### Si2C3 (Imma): pressure required for a target mean nearest-neighbour distance

Search over the pressure for Si2C3 (Imma), target mean nearest-neighbour distance 1.674 Å, tolerance 0.001 Å. Method PBEsol, program Quantum ESPRESSO. Available settings for the runs: 0, 3, 6 and 9 GPa. No other values can be run.

Run 1, at 0 GPa, gives 1.685 Å.

So far the value is too high. The next run uses 6 GPa, chosen because pressure usually brings the atoms closer together. It gives 1.674 Å.

That meets the target 1.674 Å within tolerance. Search stopped after two runs.